I wanted the volume per atom at which TiNi (CsCl type) has a pressure of 5.2 GPa, to within 2.0 GPa. To find it, I ran PBEsol in the unnamed plane-wave code. I have 11.931, 12.717, 13.111, 13.34, 13.897 and 14.422 Å³ to choose from when setting up runs, and nothing in between.

I began with 14.422 Å³ and got -13.7 GPa. The result so far is too low. Since a smaller volume means a higher pressure, I moved to 13.111 Å³, which gives -0.1 GPa.

A straight line through the last two runs reaches the target at about 12.60 Å³. The nearest setting available is 12.717 Å³, which gives 5.7 GPa. This meets the target of 5.2 GPa within the tolerance, and I stopped after three runs.